The question is this. Which of 9 films with (11-20) faces that contain lead has a surface energy of 0.579 J/m², within 0.020 J/m²? The surface energy is calculated for one candidate at a time, with PBE in Quantum ESPRESSO. Earlier calculations give the mean nearest-neighbour distance for every candidate. The following table lists them.

| candidate | crystal structure | film | mean nearest-neighbour distance (Å) |
|---|---|---|---|
| Si6SnPb(11-20) | R3m | 8.2 Å | 2.46 |
| GeSn2Pb3(11-20) | P3m1 | 7.1 Å | 2.91 |
| Pb5SeS4(11-20) | R-3m | 6.4 Å | 2.75 |
| Pb2TeSe(11-20) | R-3m | 4.5 Å | 2.91 |
| PbSbAsO6(11-20) | P312 | 10.4 Å | 1.94 |
| Pb2SeS(11-20) | R-3m | 8.6 Å | 2.79 |
| SnPb4Te4Se(11-20) | R3m | 6.9 Å | 2.92 |
| Pb2TeS(11-20) | R-3m | 4.4 Å | 2.81 |
| CdPbSeS(11-20) | P3m1 | 4.1 Å | 2.72 |

For films with (11-20) faces that contain lead, earlier results indicate that the mean nearest-neighbour distance and the surface energy tend to move in opposite directions. This informs which candidate to try. First, PbSbAsO6(11-20) is calculated. Its surface energy is 0.697 J/m². Too high. We move to a larger mean nearest-neighbour distance and select Si6SnPb(11-20), with 2.46 Å. There the value is 0.681 J/m². The result lies above the target. We therefore turn to a crystal with a larger mean nearest-neighbour distance: CdPbSeS(11-20), at 2.72 Å. Its value is 0.210 J/m². The search ends here without a match. The results so far, together with the rule that guided the search, place the wanted crystal at a mean nearest-neighbour distance between 2.46 Å and 2.72 Å. None of the untried candidates lies in that range. The closest result was that of Si6SnPb(11-20), at 0.681 J/m².